**A search over share of S replaced by Se for a target volume per atom of Cr3Ag2TeS6 (P-62m)**

We determine the share of S replaced by Se for which the volume per atom of Cr3Ag2TeS6 (P-62m) equals 18.954 Å³ within 0.100 Å³, and we do so by running PBEsol calculations in GPAW. Our runs are limited to the settings 0, 16.7, 66.7, 83.3 and 100 %.

At 16.7 %, our first run yields 16.988 Å³. The value lies below the target. Since a single run does not tell us the direction, we try 0 % next and obtain 16.608 Å³.

The direction of the last step is wrong, so we go to the other side, to 83.3 %, where the result is 18.601 Å³. From a linear estimate based on the last two runs, we expect the target near 98 %. We run at 100 %, the closest available setting, and obtain 19.024 Å³. The result falls within the tolerance, so no further run is needed.